This section determines the share of Rh replaced by Ir required for RhSbSe (P2_13) to reach a formation energy of -0.504 eV/atom within 0.006 eV/atom. All runs were performed in VASP 6.6.1 at the PBEsol level. Calculations are available only at 0, 25, 50, 75 and 100 %.

Starting at 0 % gave -0.599 eV/atom. A value that was too low was obtained with the first run, which used an extreme setting. Settings on one side only are left to be tried. 50 % was run next and yielded -0.544 eV/atom. From a straight line through the last two points, the target is expected at approximately 86 %, so the nearest available setting, 75 %, was used next, giving -0.517 eV/atom. The change was in the right direction but insufficient, and 100 % was therefore tried next, yielding -0.489 eV/atom. Between 75 % and 100 %, two adjacent settings, the target of -0.504 eV/atom is crossed, but neither result is close enough to it. The nearest value is -0.517 eV/atom, for 75 %. By linear interpolation, the target would be reached at about 87 %.

The runs are summarised below in chronological order.

| share replaced (%) | formation energy (eV/atom) |
|---|---|
| 0 | -0.599 |
| 50 | -0.544 |
| 75 | -0.517 |
| 100 | -0.489 |